## Tuning the band gap of Li2TaNbO6 (R3) through the biaxial strain in the (0001) plane

For Li2TaNbO6 (R3), we search for the biaxial strain in the (0001) plane that gives a band gap of 5.477 eV, within 0.004 eV, using HSE06@PBE as implemented in GPAW. The calculations start from structures relaxed with PBE. We compute this quantity only at -2, -1, 0, +1 and +2 %.

A first calculation at +1 % gives 5.414 eV. This is too low, and a single run does not show which way to go, so we add a second run at 0 %, which gives 5.441 eV.

A straight line through the last two runs reaches the target at about −1.3 %. The nearest available setting, −1 %, gives 5.465 eV. Since the step points in the right direction but is too small, the next run is at −2 %. It yields 5.486 eV. The results for −2 % and −1 % enclose the target of 5.477 eV, but the available settings do not allow a closer approach. The nearest result comes from −2 % and equals 5.486 eV. Linear interpolation gives an estimate of about −1.6 % for the target.